Cd4HgTe3Se2 (Imm2): tuning the strain normal to the plane through the biaxial strain in the (100) plane

The question is this. At which biaxial strain in the (100) plane does the strain normal to the plane of Cd4HgTe3Se2 (Imm2) reach 1.0 %, within 0.1 %? Calculations with PBEsol in VASP will answer it. The choice of setting is limited. A run can be made at -1, -0.5, +0.5 and +1 % only.

A first calculation at −0.5 % yields 0.5 %. So far the result is too low. It is known that a crystal that is stretched in a plane usually gets thinner across it. The search therefore moves to −1 %. The value there is 1.0 %. The target of 1.0 % is thus met. The search required two runs.